At which pressure does the lattice parameter c of Si3N4 (P6_3/m) reach 2.9055 Å, within 0.0020 Å? Calculations with PET-OMat-S in UPET answer this. Runs could be performed at 0, 3, 6 and 9 GPa and at no other settings.

To begin with, a run at 0 GPa gives 2.9238 Å. The value so far was too high. Since pressure usually shortens the lattice parameters, the next run moved to 3 GPa, which gave 2.9123 Å. The last two runs, joined by a straight line, point to about 4.8 GPa. The closest available setting, 6 GPa, gives 2.9015 Å. No setting met the target. The neighbouring settings 3 GPa and 6 GPa bracket the target of 2.9055 Å, but neither result falls within the tolerance. The closer of the two is 6 GPa, with 2.9015 Å, and a straight line between the two results reaches the target at about 4.9 GPa.